Using RPBE in GPAW 26.7.0, I calculated the electron affinity for one candidate at a time, to find which of 17 films with (110) faces reaches 2.3 eV within 0.1 eV. The crystal structures had been relaxed beforehand with PBE.

The table below lists the band gap of each candidate, as known from earlier calculations.

| candidate | crystal structure | film | band gap (eV) |
|---|---|---|---|
| SiCO4(110) | C222_1 | 4.5 Å | 6.7 |
| SnPbTe2(110) | P4/mmm | 9.7 Å | 0.4 |
| SiC(110) | zinc blende | 7.8 Å, H-capped | 2.2 |
| HgSe(110) | zinc blende | 11.1 Å | 0.4 |
| ZrSnSe4(110) | Imma | 5.4 Å | 0.7 |
| Ga2AsP(110) | Pmc2_1 | 6.9 Å | 1.5 |
| AlCuTe2(110) | I-42d | 10.8 Å | 1.0 |
| AlAs(110) | zinc blende | 22.3 Å | 1.0 |
| SiSn(110) | zinc blende | 4.3 Å, H-capped | 2.1 |
| Si(110) | Ia-3 | 9.4 Å, H-capped | 0.5 |
| BN(110) | zinc blende | 9.0 Å | 2.4 |
| ZrTiO4(110) | Pmc2_1 | 7.2 Å | 3.3 |
| CsKF2(110) | P4/mmm | 11.7 Å | 4.3 |
| NaAgO(110) | half-Heusler | 6.0 Å | 0.5 |
| BeS(110) | zinc blende | 5.2 Å | 3.9 |
| ZnS(110) | zinc blende | 3.8 Å | 3.1 |
| MgO(110) | – | 10 Å, Mg at the surface | 2.1 |

The search was guided by a trend seen in earlier results for films with (110) faces, namely that a larger band gap mostly comes with a smaller electron affinity.

For AlAs(110), the first candidate, the result was 4.1 eV. That is too high, so I took a crystal with a larger band gap next: BeS(110), with a band gap of 3.9 eV. It gave 2.3 eV. This is the crystal sought. The search took two runs in total.